Finding the biaxial strain in the (0001) plane that gives Co7NiSi8 (R3) a chosen in-plane stress

Calculations with PET-OMat-S, run in UPET 0.3.1, can tell us at which biaxial strain in the (0001) plane the in-plane stress of Co7NiSi8 (R3) comes to 4.0 GPa, within a tolerance of 0.6 GPa. Only the following settings can be computed: -1.5, -0.75, +0.75 and +1.5 %.

A first calculation at −1.5 % yields −6.7 GPa.

With the current result too low, physics offers a clear hint: more stretching needs more tensile stress. Following that hint, the search moves to +0.75 %, which gives 2.9 GPa.

The last step went the right way but not far enough, so the next run is at +1.5 %, further on. It gives 5.7 GPa.

The target of 4.0 GPa falls in the gap between two neighbouring settings, +0.75 % and +1.5 %. Both results stay outside the tolerance, so no setting qualifies. The best available is +0.75 %, giving 2.9 GPa, while a straight-line estimate between the two points to about +1.04 %.